**Choosing the strain along [0001] under uniaxial stress that gives AlPd6BBi (P-6) its target volume per atom**

Which strain along [0001] under uniaxial stress gives AlPd6BBi (P-6) a volume per atom of 14.60 Å³, within 0.01 Å³? Runs with PBEsol in VASP settle this. Calculations can only be run at the following settings: -3.6, -2.4, -1.2 and 0 %.

Run 1 at 0 %: 14.67 Å³. At present the value is too high. It is known that stretching a crystal usually gives it more volume, so the search moves to -1.2 %. This gives 14.63 Å³. A straight line through the last two runs reaches the target at about -2.1 %. The nearest available setting is -2.4 %, which gives 14.60 Å³. This is within the tolerance of the target, so the search ends here.

The table below lists every run described above, in the order in which it was carried out.

| strain (%) | volume per atom (Å³) |
|---|---|
| 0 | 14.67 |
| -1.2 | 14.63 |
| -2.4 | 14.60 |